I ran LDA in SIESTA to find the biaxial strain in the (0001) plane at which ZrV2Se5S (P3m1) reaches a net spin moment per atom of 0.146 μB. The tolerance was 0.004 μB. The structures were not relaxed with the method used here. That step was done with PBE+D3(BJ). The settings available to me are -3.6, -2.4, -1.2 and 0 %, and nothing in between.

Starting at 0 %, I got 0.208 μB. My first run sat at the very end of the available settings. Its value came out too high. So the search can only move in one direction. I ran -2.4 % next. The result is 0.148 μB. This one is within the tolerance. The search is finished.